## Selecting a crystal by electron affinity among films that contain arsenic

Question: which of the 12 films that contain arsenic has an electron affinity of 4.97 eV, within 0.06 eV? The electron affinity is calculated with PBEsol in SIESTA 5.4.2, one candidate at a time. Structures: relaxed with r2SCAN before these calculations.

Band gap of the candidates, from earlier calculations:

| candidate | crystal structure | film | band gap (eV) |
|---|---|---|---|
| BaHfAs2(11-20) | R-3m | 4.0 Å | 1.0 |
| AlGaAsP(010) | Cm | 5.9 Å | 0.4 |
| AlGa2As3(010) | Imm2 | 6.0 Å | 0.3 |
| Al3GaBiAs3(11-20) | R3m | 8.3 Å | 0.8 |
| GaIn4As5(11-20) | R3m | 8.5 Å | 1.0 |
| AlAs(110) | zinc blende | 10.0 Å | 0.8 |
| LuZnCuAs2(11-20) | P3m1 | 6.0 Å | 0.3 |
| Al4Sb3As(11-20) | R3m | 4.3 Å | 1.6 |
| Al5As3P2(100) | I-4m2 | 4.0 Å | 2.1 |
| In3AsPN(11-20) | P3m1 | 6.0 Å | 0.5 |
| Ga2In3Sb2As3(11-20) | R3m | 8.6 Å | 0.9 |
| Tl3AsSe3(11-20) | R3m | 9.8 Å | 1.2 |

The choice is guided by earlier results for films that contain arsenic, in which those with a larger band gap mostly have a smaller electron affinity.

For Ga2In3Sb2As3(11-20), the first candidate, the electron affinity is 3.83 eV.

Below the target, so the choice moves to a smaller band gap. AlGa2As3(010) (0.3 eV) gives 4.94 eV.

The target is 4.97 eV, and this crystal meets it. Total: two runs.